The question is which of 11 rhodium-doped crystals has a change in volume per atom of −1.98 %, within 0.20 %. I calculated the change in volume per atom for one candidate at a time, with r2SCAN+rVV10 in the unnamed plane-wave code.

The distance to the site's neighbours of every candidate is already known from earlier calculations. I have listed them below.

```
candidate,crystal structure,defect,mean distance to neighbours (Å)
TiO2,I4_1/amd,"Rh-doped, cell of 30 atoms",1.9699
SiN2,Pa-3,"Rh-doped, cell of 48 atoms",1.9931
Ge2Sb2Te5,P-3m1,"Rh-doped, cell of 36 atoms",2.7408
GaN,wurtzite,"Rh-doped, cell of 36 atoms",2.0584
ZnTe,zinc blende,"Rh-doped, cell of 32 atoms",2.6281
FeS2,Pnnm,"Rh-doped, cell of 24 atoms",2.3308
SnS,Pnma,"Rh-doped, cell of 32 atoms",2.4278
RuP2,Pnnm,"Rh-doped, cell of 24 atoms",2.3785
FeNi3,Cu3Au type,"Rh-doped, cell of 32 atoms",2.5076
HgTe,zinc blende,"Rh-doped, cell of 32 atoms",2.5501
InSe,P6_3/mmc,"Rh-doped, cell of 32 atoms",2.5986
```

Earlier results tell us something about rhodium-doped crystals. When the distance to the site's neighbours is larger, the change in volume per atom is mostly smaller. I relied on that. I started with Rh-doped TiO2, which gives 0.36 %. That is too high. So the next candidate has a larger distance to the site's neighbours: Rh-doped FeS2, at 2.3308 Å. It gives 2.56 %. Rh-doped FeS2 took the result further from the target. That shows the distance to the site's neighbours is only a rough guide. Since the result is above the target, we pick a crystal with a larger distance to the site's neighbours, namely Rh-doped Ge2Sb2Te5 (2.7408 Å). It gives −2.00 %. So this is the crystal that meets −1.98 %.